# A crystal with the wanted Debye temperature among crystals of space group I4/mmm

This entry follows a search through 15 crystals of space group I4/mmm for a Debye temperature of 503 K, within 20 K. Each candidate is calculated in turn with PBE, using GPAW 26.7.0. The candidates and their known values of mean atomic mass are listed below.

| candidate | mean atomic mass (u) |
|---|---|
| Sr4Sb2O | 87.1 |
| TiAl2 | 33.9 |
| TaMo2 | 124.3 |
| K2MgI4 | 87.2 |
| NbRe2 | 155.1 |
| WMo2 | 125.2 |
| Sr4As2O | 73.8 |
| VAl3 | 33.0 |
| Ni | 58.7 |
| Fe | 55.8 |
| Zr3TiH8 | 27.5 |
| TaAl3 | 65.5 |
| CsRb3H2Br2 | 68.9 |
| HfAl3 | 64.9 |
| LiAl3 | 22.0 |

For crystals of space group I4/mmm, earlier results point to a rule: a higher mean atomic mass usually means a lower Debye temperature. That guides the choice of candidates.

Starting with TiAl2, we get 413 K. Since that is too low, we pick LiAl3, whose mean atomic mass is lower at 22.0 u. Its result is 519 K. This is the crystal the search was after, found after two runs.